For VGeSnC (R3m), the pressure is changed until the volume per atom is 16.37 Å³, within 0.07 Å³. All runs are done with LDA in SIESTA. Only the values 0, 2, 4 and 8 GPa can be sampled in the calculations.

The first run, at 8 GPa, gives 15.63 Å³. The value is too low at this point. We moved to 2 GPa, since pressure lowers the volume per atom. The new value is 16.60 Å³. From a straight line through the last two points, the target lies at about 3.4 GPa. The run at 4 GPa gives 16.23 Å³. The search stops here with no result within the tolerance. The neighbouring settings 2 GPa and 4 GPa bracket the target of 16.37 Å³. The closer one is 4 GPa, at 16.23 Å³. A linear estimate between them puts the target at about 3.2 GPa.